Finding the biaxial strain in the (010) plane for a target band gap in AlGaSbP (Pmm2)

At which biaxial strain in the (010) plane does the band gap of AlGaSbP (Pmm2) come to 0.28 eV, within 0.01 eV? This is answered with calculations in VASP, using PBEsol. Runs can be carried out at -2, -1, 0 and +2 % and at no other settings.

A first calculation at 0 % yields 0.22 eV. The first value lies below the target. One run cannot tell which way to move. A second run at -1 % gives 0.25 eV. A straight line through the two latest runs suggests about -2.0 %. The run is made at -2 %, the closest available setting. It gives 0.27 eV. That meets the target of 0.28 eV. No further runs are needed.